### Finding the pressure that gives CoCu2Ag (P4/mmm) a target volume per atom

This search looks for the pressure at which CoCu2Ag (P4/mmm) reaches a volume per atom of 12.754 Å³, within 0.040 Å³. I ran the calculations with PBE in GPAW. Only the settings 0, 2.5, 5 and 7.5 GPa are open to me for calculations.

I began with a run at 5 GPa, which gave 12.827 Å³.

At this point the result is too high. I know that pressure lowers the volume per atom, so the next setting to try is 7.5 GPa. It gave 12.633 Å³.

This search stops without a setting that meets the tolerance. The target of 12.754 Å³ falls between the results of the adjacent settings 5 GPa and 7.5 GPa, and neither is close enough. The best available is 5 GPa, which gave 12.827 Å³. A linear estimate between them places the target at about 5.9 GPa.